**Candidates among crystals that contain indium with a prescribed phonon-limited resistivity at 300 K**

A crystal with a phonon-limited resistivity at 300 K of 95.05 μΩ cm, to within 2.00 μΩ cm, is to be found among 16 crystals that contain indium. Each candidate is calculated in turn with PBEsol in the unnamed code. Earlier calculations provide the Drude plasma energy of every candidate. The values are shown below.

```
candidate	Drude plasma energy (eV)
In2Ir (I4/mcm)	6.3
InPt3 (Cu3Au type)	4.9
La2InSi (Amm2)	2.7
AlInP2 (R-3m)	5.5
InNi2Au (P4/mmm)	3.5
InAg2Sb (P-6m2)	6.5
In3Rh2 (P-3m1)	5.5
InAuPd2 (P3m1)	5.5
InNiCu2 (P4/mmm)	6.6
InCuSn (half-Heusler)	7.8
InNiSn (half-Heusler)	6.8
InNi2Cu (P4/mmm)	4.4
La3InN (Pm-3m)	3.6
V5In (Cmmm)	3.3
InPd3 (I4/mmm)	5.7
InAu2Pd (I-4m2)	7.2
```

In the earlier results for crystals that contain indium, the phonon-limited resistivity at 300 K was mostly lower for crystals whose Drude plasma energy is higher. This trend guided the order in which candidates were examined. First, AlInP2 is calculated, giving a phonon-limited resistivity at 300 K of 47.39 μΩ cm. A crystal with a lower Drude plasma energy is required, as the last value is too low. V5In, whose Drude plasma energy is 3.3 eV, yields 46.49 μΩ cm. The result for V5In does not follow the rule of thumb and lies further from the target. Other factors besides the Drude plasma energy evidently play a part. The search continues. Since the value is too low, a candidate with a lower Drude plasma energy is chosen. La2InSi (2.7 eV) gives 95.36 μΩ cm. The target 95.05 μΩ cm is thereby met, so this crystal was taken as the one looked for.